**Pressure needed for a chosen volume per atom in ZrWMo2Te6Se2 (Pm)**

The volume per atom of ZrWMo2Te6Se2 (Pm) should come to 25.0 Å³, give or take 0.2 Å³. We vary the pressure and compute the volume per atom with r2SCAN+rVV10 in VASP. We can only run the calculations at 0, 2, 4 and 8 GPa.

At 2 GPa, the first run gives 24.5 Å³.

Because pressure lowers the volume per atom, a result that is too low calls for a move toward 0 GPa. That run gives 25.7 Å³. The search ends without a match. The target of 25.0 Å³ falls between the results for 0 GPa and 2 GPa, but both miss the tolerance. 2 GPa comes closest, at 24.5 Å³. Linear interpolation gives about 1.2 GPa for the target.